## CaFeF4 (I4/mcm): dependence of the in-plane stress on biaxial strain in the (001) plane

Target: an in-plane stress of -1.878 GPa (tolerance 0.300 GPa) for CaFeF4 (I4/mcm), adjusted through the biaxial strain in the (001) plane. Method: PBEsol, VASP. Within this data set, the setting takes the values -2.4, -1.2, +1.2 and +2.4 % only.

At -2.4 %, the first calculation yields -3.716 GPa. It is known that more stretching needs more tensile stress. As the value so far is too low, the next run used +1.2 % and yielded 1.613 GPa. A linear estimate based on the last two runs gives about -1.2 %. Of the available settings, -1.2 % is closest. It yields -1.769 GPa. This meets the target within the tolerance, so the search terminates.